The question here is what biaxial strain in the (010) plane brings the density of Cd3TeO6 (P2_1/c) to 7.502 g/cm³, within 0.020 g/cm³. Runs with PBEsol in VASP are used to find it. Calculations exist at -3, -1.5, 0, +1.5 and +3 %. Settings in between were not run.

The search starts at -3 %, where the result is 7.629 g/cm³.

So far the value is too high. It is known that stretching a crystal usually lowers its density. This points to -1.5 % as the next setting, and the run there gives 7.506 g/cm³.

The result is within the tolerance, so the search stops here.